The question in this section is which of 11 crystals of space group I-4m2 has an elastic constant C11 of 459.95 GPa, to within 10.00 GPa. The elastic constant C11 was calculated one candidate at a time with rigid-ion Morse in LAMMPS.

Earlier calculations give the mean nearest-neighbour distance for every candidate, as shown in the following table.

\begin{tabular}{lr}
\hline
candidate & mean nearest-neighbour distance (Å) \\
\hline
SnSiO4 & 1.8405 \\
SiGeO4 & 1.8147 \\
ZrTiO4 & 1.9748 \\
MgZn4O5 & 1.9661 \\
Mg2Zn3O5 & 1.9712 \\
CaZn2O3 & 2.0262 \\
Zr2SiGeO8 & 1.7258 \\
TiSiO4 & 1.8430 \\
ZrSi2SnO8 & 1.6806 \\
TiSi2SnO8 & 1.6724 \\
Zr2TiSiO8 & 1.7509 \\
\hline
\end{tabular}

Among crystals of space group I-4m2, previous results show that the elastic constant C11 is mostly lower where the mean nearest-neighbour distance is larger, so the choice was guided by the mean nearest-neighbour distance. The calculation for CaZn2O3, the first candidate, gives 169.85 GPa. As this is too low, a crystal with a smaller mean nearest-neighbour distance was needed, and ZrSi2SnO8, at 1.6806 Å, gives 461.38 GPa. This is close enough to 459.95 GPa to meet the tolerance, so this crystal is the one that was wanted.